We look for the pressure at which CuSbF4 (Cmmm) has a density of 5.449 g/cm³, within 0.060 g/cm³. The runs use PBEsol in GPAW. Only the following settings are available for calculation: 0, 3, 6 and 12 GPa.

The first run, at 0 GPa, gives 4.907 g/cm³. The value so far is too low. Since pressure raises the density, the next run uses 3 GPa. It gives 5.119 g/cm³. A straight line through the last two runs reaches the target at about 7.7 GPa. The nearest available setting is 6 GPa, which gives 5.306 g/cm³. Not yet far enough. Continuing to 12 GPa yields 5.609 g/cm³. Between 6 GPa and 12 GPa there is no further setting, and the target 5.449 g/cm³ falls between their results. Neither is within the tolerance. The best available setting is 6 GPa, which gives 5.306 g/cm³. Interpolating linearly gives an estimate of about 8.8 GPa.